# Locating a crystal of a given mean nearest-neighbour distance among crystals that contain cadmium

Among 11 crystals that contain cadmium, we look for a mean nearest-neighbour distance of 1.994 Å, within 0.030 Å, and run LDA in VASP on one candidate at a time.

We start from the mean atomic mass, which the table gives for each candidate.

```
candidate	structure	mean atomic mass (u)
CaCdO2	P4/nmm	46
CdFeSb2S2	Pm	79
MgCdSn2O4	Pm	55
LiCdCo4Au2	Pmmm	94
MgZn3Cd2O6	P3m1	45
Sc2CdS4	Ama2	47
Cd4Te2SeS	C2/m	102
CdCoO2	P4/nmm	51
In2Cd3SiO8	Cm	52
RbCd4P3	R-3m	79
CdCoSb2S2	Pm	80
```

Earlier results for crystals that contain cadmium show that those with a higher mean atomic mass mostly have a larger mean nearest-neighbour distance. This guides the choice of candidates.

1. The first candidate is MgCdSn2O4, and its mean nearest-neighbour distance comes out as 2.057 Å.
2. Too high. The next candidate, CdCoO2, has a lower mean atomic mass (51 u) and yields 2.035 Å.
3. Since the value lies above the target, we choose a lower mean atomic mass and calculate Sc2CdS4 (47 u), which gives 2.468 Å.
4. The result for Sc2CdS4 moves away from the target, against the rule of thumb, so the mean atomic mass is not all that counts. The search goes on. Since the value lies above the target, we choose a lower mean atomic mass and calculate MgZn3Cd2O6 (45 u), which gives 1.975 Å.

This crystal meets 1.994 Å, and the search concludes.